Goal: find which of 10 crystals of three elements has a Debye temperature of 379.4 K, within 10.0 K. The Debye temperature is calculated for one candidate at a time with PET-OMAD-S in UPET.

Each candidate and its volume per atom, computed earlier:

| candidate | structure | volume per atom (Å³) |
|---|---|---|
| Ga4Sb3P | P-43m | 26.17 |
| La3YAl8 | P-4m2 | 21.10 |
| TaNbRh6 | P4/mmm | 14.20 |
| K2PtCl4 | P4/mmm | 28.50 |
| Ti3AlC | Pm-3m | 14.19 |
| Li3BiO4 | Pmn2_1 | 11.93 |
| GaInS3 | R32 | 19.96 |
| Cs3RbF4 | Pm-3m | 25.38 |
| TiAgIr2 | P4/mmm | 14.59 |
| SiGe3S8 | R-3m | 18.31 |

Guide for the choice: in earlier results for crystals of three elements, volume per atom and Debye temperature mostly move in opposite directions, a larger volume per atom with a lower Debye temperature.

A first calculation for Ti3AlC gives 632.5 K.

Since the value is too high, Cs3RbF4 is tried next for its larger volume per atom of 25.38 Å³. It gives 180.8 K.

A straight line through the last two results puts the target at a volume per atom of about 20.46 Å³. Of those left, GaInS3 comes nearest (19.96 Å³) and gives 300.9 K.

Linear estimate from the last two results: a volume per atom of about 16.42 Å³. Next is TiAgIr2 (14.59 Å³), the closest left, with 381.4 K.

That matches the target of 379.4 K within the tolerance. Search done after four runs.